Finding the biaxial strain in the (0001) plane at which AlGaSbAs (P3m1) has a desired density

The aim was to find the biaxial strain in the (0001) plane at which AlGaSbAs (P3m1) attained a density of 4.62 g/cm³ within 0.01 g/cm³. Calculations were performed with PBE in GPAW 26.7.0. Only the settings -1.6, -0.8, 0, +0.8 and +1.6 % were available for the calculations.

The first run, at 0 %, gave 4.56 g/cm³.

The next step followed from the fact that stretching a crystal usually lowers its density. Given that the value so far was too low, -0.8 % was evaluated and produced 4.62 g/cm³.

This met the target of 4.62 g/cm³ within the tolerance, completing the search after two runs.